## Tuning the mean nearest-neighbour distance of TiGeO4 (Cmmm) by varying the biaxial strain in the (100) plane

Using VASP with PBE, we search for the biaxial strain in the (100) plane at which the mean nearest-neighbour distance of TiGeO4 (Cmmm) equals 1.9422 Å within 0.0020 Å. Calculations can only be run at the following settings: -2, -1, 0, +1 and +2 %.

The first calculation is made at 0 % and gives 1.9297 Å. The value so far is too low. Since stretching a crystal usually moves its atoms apart, the next setting should be +2 %, which gives 1.9491 Å. From a straight line through the two most recent points, the target lies near +1.3 %. At +1 %, the nearest available setting, the result is 1.9411 Å. This is within the tolerance, so the search stops here.

Below is a summary of all the runs, kept in the order in which they were made.

<table>
<tr><th>strain (%)</th><th>mean nearest-neighbour distance (Å)</th></tr>
<tr><td>0</td><td>1.9297</td></tr>
<tr><td>2</td><td>1.9491</td></tr>
<tr><td>1</td><td>1.9411</td></tr>
</table>